## Hunting through films that contain yttrium for a target ionisation energy

I had 13 films that contain yttrium and wanted one with an ionisation energy of 4.48 eV, give or take 0.10 eV. Using PBE in VASP, I calculated the ionisation energy for one candidate after another. Earlier calculations already give the band gap of each candidate, and I have collected them in the table below.

```json
[
  {"candidate": "YScInN3(11-20)", "crystal structure": "P3m1", "film": "6.7 Å", "band gap (eV)": 0.90},
  {"candidate": "YSc2Al2N5(100)", "crystal structure": "C2/m", "film": "13.8 Å", "band gap (eV)": 0.48},
  {"candidate": "Y2ZrCdO6(001)", "crystal structure": "P2_1/c", "film": "8.6 Å", "band gap (eV)": 2.18},
  {"candidate": "Y4CdAs4S(11-20)", "crystal structure": "R3m", "film": "6.8 Å", "band gap (eV)": 0.76},
  {"candidate": "YScIn2N4(010)", "crystal structure": "C2/m", "film": "6.7 Å", "band gap (eV)": 0.29},
  {"candidate": "Y2Si2SeO6(110)", "crystal structure": "–", "film": "11 Å, Se at the surface", "band gap (eV)": 3.92},
  {"candidate": "LuYV2O8(100)", "crystal structure": "I-4m2", "film": "3.6 Å", "band gap (eV)": 3.18},
  {"candidate": "Y2Al2SeO5(11-20)", "crystal structure": "–", "film": "11 Å, Se at the surface", "band gap (eV)": 2.75},
  {"candidate": "LaYO3(11-20)", "crystal structure": "P3m1", "film": "5.7 Å", "band gap (eV)": 2.43},
  {"candidate": "La4Y2O9(100)", "crystal structure": "C2/m", "film": "13.5 Å", "band gap (eV)": 1.55},
  {"candidate": "Y2Sc3N5(110)", "crystal structure": "I4/mmm", "film": "7.1 Å", "band gap (eV)": 0.23},
  {"candidate": "YSc2AlN4(11-20)", "crystal structure": "R3m", "film": "6.4 Å", "band gap (eV)": 1.32},
  {"candidate": "YCuTeO(11-20)", "crystal structure": "P3m1", "film": "8.0 Å", "band gap (eV)": 1.70}
]
```

Among films that contain yttrium, earlier results suggest that a larger band gap mostly goes with a higher ionisation energy. That gave me a way to choose. I began with LaYO3(11-20) and got 3.84 eV. The result is below the target, so I picked LuYV2O8(100), whose band gap is larger at 3.18 eV. It gives 7.02 eV. By a straight line through the last two points, the target should lie at a band gap near 2.58 eV. I chose Y2Al2SeO5(11-20) (2.75 eV) and got 6.96 eV. After three runs, the search ends without a match. Going by the results so far and the rule I used to steer the search, the crystal I was after should have a band gap between 2.43 eV and 2.75 eV. Yet none of the candidates I had not tried falls in that range. The closest I came was LaYO3(11-20), at 3.84 eV.